Screening crystals of two elements for a target elastic constant C11

The search is for a crystal among 9 crystals of two elements whose elastic constant C11 is 192.84 GPa within 20.00 GPa. Calculations with r2SCAN+rVV10 in the unnamed code are done for one candidate at a time.

Values of formation energy known from earlier calculations are listed below for each candidate:

| candidate | formation energy (eV/atom) |
|---|---|
| InGe (zinc blende) | 0.277 |
| BN (P-6m2) | −1.410 |
| Sc2O3 (R-3c) | −3.894 |
| Bi5Sb3 (R3m) | −0.002 |
| CdI2 (R-3m) | −0.980 |
| MoSe2 (P6_3/mmc) | −0.756 |
| Al2S3 (R-3c) | −1.304 |
| Al2O3 (R-3) | −3.291 |
| BP (P6_3/mmc) | −0.073 |

Among crystals of two elements, elastic constant C11 mostly falls as formation energy rises according to earlier results. This trend was used to pick the next candidate.

The first candidate is InGe, for which an elastic constant C11 of 44.86 GPa is obtained. This is too low, so a crystal with a lower formation energy is taken next: MoSe2, with a formation energy of −0.756 eV/atom. It gives 185.24 GPa. The result lies within tolerance, so this is the crystal being searched for.